For ZnCd3S4 (P3m1), the biaxial strain in the (0001) plane that brings the minimum direct gap to 2.324 eV within 0.006 eV was sought through calculations with HSE06@PBE in GPAW 26.7.0. The structures used had been relaxed beforehand with LDA. Runs are restricted to the settings -2.4, -1.2, 0, +1.2 and +2.4 %.

The search was begun at 0 %, where 2.357 eV was obtained. The result exceeds the target. Since one run cannot indicate the direction, a further run was made at +1.2 %, which yielded 2.375 eV. A straight line through the last two runs reaches the target at about −2.2 %. The nearest available setting, −2.4 %, gave 2.262 eV. With the target enclosed by the runs at −2.4 % and 0 %, the setting −1.2 % was chosen in between. It yielded 2.321 eV. With this, the target was reached to within the tolerance after four runs in total. Exactly 2.324 eV would be obtained at about −1.10 %, according to interpolation between the runs.